Volume per atom of NiIrGe2 (Pmn2_1) as a function of biaxial strain in the (001) plane

This section describes a search for the biaxial strain in the (001) plane that brings the volume per atom of NiIrGe2 (Pmn2_1) to 15.269 Å³, within a tolerance of 0.010 Å³. All runs used PBE in CP2K 2026.2. Runs could be performed only at -0.5, 0, +0.5 and +1 %.

The first run, at 0 %, gives 15.141 Å³. At this point the value is too low. It is known that stretching a crystal usually gives it more volume. Following this, we chose +0.5 %, which gives 15.207 Å³. The linear estimate based on the last two runs is about +0.97 %. At +1 %, the nearest setting available, the result is 15.273 Å³. This is within the tolerance of the target, and the search ends here.